# Finding a wanted elastic constant C11 among crystals of space group P-6m2

The search covers 8 crystals of space group P-6m2 for an elastic constant C11 of 620.3 GPa, within 20.0 GPa. Each candidate is run separately with LDA in the unnamed code.

The table lists the volume per atom of each candidate, as known from earlier calculations.

```
candidate  volume per atom (Å³)
GaN                       12.69
Al3Cd                     17.10
Sc2CdSnO6                 12.64
BN                         8.66
B2PN                      11.84
HfWN2                     10.57
WMo2C3                    10.05
AlGaIn2O6                 10.91
```

Among crystals of space group P-6m2, those whose volume per atom is larger have mostly shown a lower elastic constant C11 in earlier results. The search uses this as a guide.

1. First candidate: GaN, with an elastic constant C11 of 442.1 GPa.
2. To go up, the next choice is AlGaIn2O6, whose volume per atom of 10.91 Å³ is smaller. It gives 310.2 GPa.
3. AlGaIn2O6 breaks the rule of thumb and moves away from the target. Since volume per atom is not all that counts, the search goes on. Since the result falls short of the target, the next candidate is chosen with a smaller volume per atom. This is WMo2C3, with a volume per atom of 10.05 Å³, and its calculation yields 701.7 GPa.
4. A straight line through the last two results puts the target at a volume per atom of about 10.23 Å³. Of those left, HfWN2 comes nearest (10.57 Å³) and gives 626.1 GPa.

With this result the search has found its crystal, after four runs.